## A hunt through crystals of space group P3m1 that contain selenium for a target band gap

Which of 10 crystals of space group P3m1 that contain selenium has a band gap of 1.74 eV, within 0.07 eV? To find out, we calculate the band gap with HSE06@PBE in GPAW, one candidate at a time. For the geometry, an earlier relaxation with PBEsol was used. Here is the known mean atomic mass for each candidate:

```
candidate   mean atomic mass (u)
Cd6Te5Se                  115.95
Ge2PbTe2Se                114.44
Pb2SeS                    131.36
NaAsTeSe                   76.12
CaZn2SeS2                  52.32
ZnPbTeSe                  119.79
Ca4SbAsSe                  62.28
Mg2SeS                     39.91
Zn3CdSe4                   78.05
Mg2Hg2SeS3                 78.12
```

Earlier results for crystals of space group P3m1 that contain selenium offer a useful guide: those with a higher mean atomic mass mostly have a smaller band gap.

The first candidate is CaZn2SeS2, with a band gap of 2.64 eV.

The result is above the target, so we turn to a crystal with a higher mean atomic mass, namely Mg2Hg2SeS3 (78.12 u), which gives 0.98 eV.

A linear estimate from the last two results points to a mean atomic mass near 66.31 u. Of those still untested, Ca4SbAsSe is closest at 62.28 u, and it comes out at 1.78 eV.

That matches the target of 1.74 eV, so this crystal is the one the search was after.